## Memo: which of the crystals with the half-Heusler structure meets the wanted Debye temperature

The question is which of 11 crystals with the half-Heusler structure has a Debye temperature of 309.89 K, within 7.00 K. I calculate the Debye temperature with PBEsol in VASP 6.6.1, one candidate at a time.

I collected the volume per atom of the candidates from earlier calculations in the following table.

```
candidate  volume per atom (Å³)
TiPdGe                    16.98
ZrPtSn                    21.20
MnPtSb                    19.29
NiSiGe                    14.16
ScNiSb                    18.32
TiRhSb                    18.61
InCuPt                    17.29
NaSrSb                    36.11
RuWSi                     16.04
TiOsTe                    18.96
MgPdBi                    22.16
```

Earlier results for crystals with the half-Heusler structure show that those with a larger volume per atom mostly have a lower Debye temperature. This relation guides the choice among the candidates.

1. For TiRhSb, the first candidate, I get 344.92 K.
2. The value lies above the target, which points to a larger volume per atom. The next candidate is ZrPtSn, with 21.20 Å³, and it yields 306.94 K.

This is the crystal I was looking for, so the search ends here.